Tuning the band gap of Ga4SbAs2P (P-42m) through the share of Ga replaced by Al

Calculations with PBE in VASP locate the share of Ga replaced by Al at which the band gap of Ga4SbAs2P (P-42m) comes to 0.226 eV, accepting a deviation of 0.030 eV. We compute this quantity only at 0, 25, 50, 75 and 100 %.

Starting at 100 %, we obtain a value of 0.626 eV. Because the first run sits at an extreme setting and its value exceeds the target, every remaining candidate lies on one side. The next run uses 75 % and yields 0.546 eV.

Since the step points in the right direction but is too small, the next run is at 25 %. It yields 0.242 eV. The result meets the tolerance, and no further runs are needed.